### Pb6Te5Se (P-3m1): transverse strain against strain along [11-20] under uniaxial stress

At what strain along [11-20] under uniaxial stress does the transverse strain of Pb6Te5Se (P-3m1) equal 0.319 % to within 0.070 %? This is determined by SevenNet-l3i5 calculations in SevenNet 0.13.0. Runs can be performed at -2, -1, +1 and +2 %, and at no other setting.

Run 1: at +2 %, result -0.664 %. It is known that a crystal that is stretched in one direction usually shrinks across it. With the present value too low, the next run uses -1 % and gives 0.335 %. The tolerance is met, and no further runs are needed. The search took two runs.